This section seeks the strain along [010] under uniaxial stress that brings the volume per atom of FeCoNiPd (Pmmm) to 12.283 Å³, within 0.006 Å³. The calculations are done with EAM in LAMMPS 22 Jul 2025. Within this work, runs are possible at -3, -1.5, 0, +1.5 and +3 % and at no other settings.

With 0 % as the first setting, the result is 12.312 Å³. It is known that stretching a crystal usually gives it more volume. With the present value too high, the next run therefore uses −1.5 %, which yields 12.286 Å³. The tolerance is satisfied at this point, which concludes the search.